The transverse speed of sound of crystals of three elements and the search for a given value

Which of 9 crystals of three elements has a transverse speed of sound of 3.586 km/s, within 0.070 km/s? To find out, I calculated the transverse speed of sound of the candidates one at a time with SevenNet-0 in SevenNet 0.13.0.

For each candidate, the volume per atom has been calculated previously and is given in the following table.

```
candidate                  volume per atom (Å³)
Ge4Te3Se (Pm-3m)                         26.167
Ni3PtGe4 (Pmc2_1)                        14.384
Hf5GeN8 (Pm)                             15.316
Hf6TiC7 (R-3m)                           12.252
YAlN2 (P3m1)                             14.645
CsBaH3 (cubic perovskite)                26.590
NaAgF3 (cubic perovskite)                16.415
Sc3C2Cl (P-3m1)                          14.631
KLaO2 (P6_3/mmc)                         22.283
```

In earlier results for crystals of three elements, the volumes per atom and transverse speeds of sound mostly move in opposite directions, a larger volume per atom going with a lower transverse speed of sound. I used this when choosing among the candidates. For CsBaH3, the first candidate, the result was 1.686 km/s. The result being too low, the next candidate was Hf5GeN8, which has a smaller volume per atom (15.316 Å³). It gave 2.272 km/s. Since this falls short of the target, I turned to a crystal with a smaller volume per atom, namely Hf6TiC7 (12.252 Å³), and obtained 3.561 km/s. This is the crystal I was looking for, so the search ends here.